## Looking through films with (0001) faces for a target ionisation energy

We look for a crystal among 14 films with (0001) faces whose ionisation energy is 4.908 eV, within 0.200 eV. The ionisation energy is calculated with HSE06, using VASP, for one candidate after the other. The crystal structures were relaxed beforehand with PBEsol, a different method from the one used for these calculations. For each candidate we already have the band gap from previous calculations:

```
candidate         crystal structure                    film  band gap (eV)
Nd2O3(0001)                   P-3m1                   6.0 Å            4.0
Ge3N4(0001)                  P6_3/m                   4.6 Å            1.4
ScAl3O6(0001)                     –  9 Å, Sc at the surface            2.7
Sc2O3(0001)                   P-3m1                  11.1 Å            5.7
Na3Bi(0001)                P6_3/mmc                  14.4 Å            0.5
Al2S3(0001)                    R-3c                  10.9 Å            2.2
Ba9GaIn2N9(0001)                  –  8 Å, In at the surface            1.4
Mg3P2(0001)                   P-3m1                  13.0 Å            2.4
Ge(0001)                   P6_3/mmc         6.6 Å, H-capped            1.5
SiO2(0001)                   P3_221                   9.1 Å            5.4
Sn3N4(0001)                  P6_3/m                   5.2 Å            0.9
Na3Sb(0001)                P6_3/mmc                   4.7 Å            1.1
Li3Bi(0001)                P6_3/mmc                  12.7 Å            1.2
Si3N4(0001)                  P6_3/m                   5.8 Å            3.6
```

In earlier results for films with (0001) faces, the band gap and the ionisation energy mostly rise together, so a larger band gap points to a higher ionisation energy. This guides the choice.

We begin with Al2S3(0001). Its ionisation energy comes out as 7.642 eV. Since the result is above the target, we look for a smaller band gap. Na3Bi(0001), at 0.5 eV, gives 3.101 eV. The linear estimate from the last two results is a band gap of about 1.2 eV. The closest remaining candidate is Li3Bi(0001), with 1.2 eV, and it yields 3.261 eV. That is too low. Moving to a larger band gap, we take Ge(0001), whose band gap is 1.5 eV. Its result is 4.989 eV. With a result this close to 4.908 eV, this crystal is the answer, found after four runs.